The objective was a volume per atom of 23.89 Å³ (tolerance 0.04 Å³) for In2Au (antifluorite), adjusted through the biaxial strain in the (111) plane. Runs were done in the unnamed plane-wave code with r2SCAN. No runs could be made outside the settings 0, +1, +2 and +3 %.

The first run, at +2 %, gave 24.22 Å³. The last result was too high. The next setting, +1 %, was chosen on the side indicated by the fact that stretching a crystal usually gives it more volume. It gave 23.89 Å³. That value lay within the tolerance, and the search was closed.